Which of the films with (100) faces has the net spin moment per atom we want

To find, among 9 films with (100) faces, the one with a net spin moment per atom of 0.967 μB, within 0.040 μB, I calculated the candidates one by one using PBEsol in FLEUR. I should add that the structures used here had already been relaxed with PBE. From earlier calculations, the density of states near the Fermi level of each candidate is already known, as the table below shows.

| candidate | crystal structure | film | DOS within 0.2 eV of the Fermi level (states/eV per atom) |
|---|---|---|---|
| Co3Ni2PtIr2(100) | – | 10 Å, Pt at the surface | 1.39 |
| Co2Cu(100) | C2/m | 9.0 Å | 0.99 |
| Ni2Pt(100) | Immm | 4.0 Å | 1.85 |
| FePt2Mo(100) | – | 9 Å, Fe at the surface | 1.03 |
| Fe2Ni3(100) | – | 7 Å, Ni at the surface | 1.13 |
| FeNi6(100) | C2/m | 8.2 Å | 1.37 |
| Fe2Ni2Pt(100) | – | 7 Å, Pt at the surface | 1.11 |
| Ni3PdPt(100) | – | 8 Å, Pd at the surface | 1.67 |
| Ni3AuPt(100) | – | 8 Å, Au at the surface | 1.61 |

The choice was guided by earlier results for films with (100) faces, where those with a higher density of states near the Fermi level mostly have a smaller net spin moment per atom. For Fe2Ni3(100), the first one I calculated, the result was 1.497 μB. Being too high, the result pointed to a crystal with a higher density of states near the Fermi level. That was Ni3AuPt(100), at 1.61 states/eV per atom, with a result of 0.508 μB. A linear estimate from the last two results gives a density of states near the Fermi level of roughly 1.39 states/eV per atom, so I took Co3Ni2PtIr2(100), the nearest of those left at 1.39 states/eV per atom, and got 0.978 μB. This is therefore the crystal the search was meant to find, reached after three runs.